Matching a target minimum direct gap among crystals that contain aluminium

Which of 10 crystals that contain aluminium had a minimum direct gap of 2.183 eV, to within 0.200 eV, was determined by calculating one candidate at a time with AM05 in ABINIT. The crystal structures had been relaxed beforehand with PBEsol.

For all candidates, the mean atomic mass had been known in advance:

```
candidate  structure  mean atomic mass (u)
Al6AsP5         P3m1                    33
AlGaCu2O4      P-3m1                    36
Al3GaO6           R3                    25
InAlSb2          R3m                    96
YAlO3           Imma                    33
Al2GaAs3        P3m1                    58
LiAlO2          R-3m                    16
Al3NO3          R-3m                    20
Al3InN4       I4/mmm                    31
Al2GaSb3        P3m1                    81
```

For crystals that contain aluminium, earlier results showed that the minimum direct gap was mostly smaller where the mean atomic mass was higher. The search made use of this.

First, Al3NO3 was calculated, giving 4.160 eV.

The result exceeded the target, and AlGaCu2O4, whose mean atomic mass was 36 u, was chosen for its higher mean atomic mass. It gave 2.066 eV.

This was the crystal that had been looked for, and the search ended.